We want the biaxial strain in the (100) plane at which Na3Li3CdBr8 (C2/m) has a density of 3.81 g/cm³, give or take 0.01 g/cm³, and find it with PBEsol in the unnamed code. We can run calculations at -1.5, -0.75, 0, +0.75 and +1.5 % and at no other settings.

We start at 0 %, which gives 3.78 g/cm³. So far the result is too low, and we know that stretching a crystal usually lowers its density. That points to -0.75 % as the next setting. It gives 3.81 g/cm³. That is close enough to the target of 3.81 g/cm³, and the search stops after two runs.